Which biaxial strain in the (001) plane brings the density of Nb4AsP3 (C2) to 6.769 g/cm³? We accept results within 0.010 g/cm³. Each run is done with VASP 6.6.1 at the PBEsol level. The list of possible settings is fixed: 0, +0.8, +1.6 and +2.4 %. Runs at other settings are not possible.

We start at +0.8 %. The result is 6.940 g/cm³. The search stands at a value that is too high. It is known that stretching a crystal usually lowers its density. Following that, the next setting is +1.6 %. It gives 6.853 g/cm³. A straight line through the last two runs reaches the target at about +2.37 %. The nearest available setting is +2.4 %, which gives 6.768 g/cm³. That is within the tolerance of the target. The search ends here.